Here the question is at what biaxial strain in the (0001) plane the in-plane stress of WMo3Te6Se2 (P3m1) comes to 2.659 GPa within 0.300 GPa, and it is answered by rVV10 calculations run in the unnamed plane-wave code. Runs are restricted to -2.4, -1.2, +1.2 and +2.4 %.

The first run, at -2.4 %, gives -3.877 GPa. Because more stretching needs more tensile stress, a result that is too low points to +1.2 % as the next setting. That run gives 1.748 GPa.

Moving in the same direction but further, to +2.4 %, yields 3.313 GPa. No available setting meets the target. Between the neighbouring settings +1.2 % and +2.4 % the results bracket 2.659 GPa, but both lie outside the tolerance. Linear interpolation gives about +1.9 % for the target, and the closest result is that of +2.4 %, at 3.313 GPa.